Lattice parameter c of HgBiO2 (P6_3/mmc) as a function of pressure

The question is which pressure brings the lattice parameter c of HgBiO2 (P6_3/mmc) to 14.160 Å, with a tolerance of 0.004 Å. It is answered with MACE-MPA-0 calculations in MACE. Only the following settings can be computed: 0, 1.5, 3 and 6 GPa.

The search begins at 0 GPa, which gives 14.172 Å.

So far the result is too high. It is known that pressure usually shortens the lattice parameters. This points to 1.5 GPa as the next setting, and it gives 14.151 Å. The search ends without a setting inside the tolerance. Of the two neighbours 0 GPa and 1.5 GPa, which bracket 14.160 Å, the closer result comes from 1.5 GPa, with 14.151 Å. Interpolating linearly between them gives about 0.9 GPa.